### Target mean nearest-neighbour distance for MgZn5O6 (Cm): search over biaxial strain in the (001) plane

At which biaxial strain in the (001) plane does the mean nearest-neighbour distance of MgZn5O6 (Cm) reach 1.9983 Å, within 0.0009 Å? Calculations with SevenNet-l3i5 in SevenNet 0.13.0 answer this. Calculations can be run at -1.6, -0.8, 0, +0.8 and +1.6 % and at no other settings.

The first run, at +0.8 %, gives 2.0022 Å. The current value is too high. Since stretching a crystal usually moves its atoms apart, the next run uses 0 %, which gives 1.9978 Å. The tolerance is met, which completes the search after two runs. By interpolation, the setting for exactly 1.9983 Å is about +0.091 %.